## The biaxial strain in the (001) plane at which NbRu3 (Cu3Au type) reaches the wanted volume per atom

The aim was a volume per atom of 14.096 Å³ for NbRu3 (Cu3Au type), within 0.020 Å³, by adjusting the biaxial strain in the (001) plane. All runs were PBE+D3(BJ) calculations in the unnamed plane-wave code. The calculations can only be run at -2.4, -1.6, -0.8 and 0 %.

I started at 0 %, which gave 14.363 Å³. So far the value had come out too high. As stretching a crystal usually gives it more volume, the sensible next step was -0.8 %, and that run gave 14.258 Å³. Going by a straight line through the two most recent runs, the target should lie near -2.03 %. I used the nearest available setting, -2.4 %, which gave 14.053 Å³. The target lies between the results at -2.4 % and -0.8 %, so the next run was at -1.6 %, in between. It gave 14.153 Å³. None of the available settings gets within the tolerance. The target of 14.096 Å³ sits between the results for -2.4 % and -1.6 %, adjacent settings, and the better of them is -2.4 % with 14.053 Å³. A linear interpolation suggests the target would be reached at about -2.06 %.